**Finding the biaxial strain in the (001) plane that gives GaIn4Sb3As2 (R3m) the wanted volume per atom**

Task: find the biaxial strain in the (001) plane at which the volume per atom of GaIn4Sb3As2 (R3m) reaches 34.003 Å³, within 0.070 Å³. We answer this with PBE calculations in VASP. The available settings are 0, +1, +2 and +3 %. No other values can be used.

The first run is at 0 %. It gives 32.596 Å³. The current value is too low. Because stretching a crystal usually gives it more volume, the next setting is +2 %. This run gives 33.496 Å³. A straight line through the last two points crosses the target near +3.1 %. The closest setting we can run is +3 %. It gives 33.976 Å³. This is close enough to 34.003 Å³. We stop after three runs.